The question is what biaxial strain in the (0001) plane brings the minimum direct gap of AlGaO3 (R32) to 4.062 eV, give or take 0.020 eV. It is settled by PBEsol calculations in VASP. No setting other than 0, +0.5, +1 and +1.5 % can be run.

Starting at 0 %, the value comes out at 4.158 eV. Since the first run sat at the edge of the available settings and its value was too high, the remaining settings all lie on one side. Of these, +1 % is tried next and gives 3.955 eV. A straight line through the last two runs reaches the target at about +0.47 %. The nearest available setting, +0.5 %, gives 4.074 eV. The result is within the tolerance. The search is complete after three runs.

All runs described above, in the order they were made:

| strain (%) | minimum direct gap (eV) |
|---|---|
| 0 | 4.158 |
| 1 | 3.955 |
| 0.5 | 4.074 |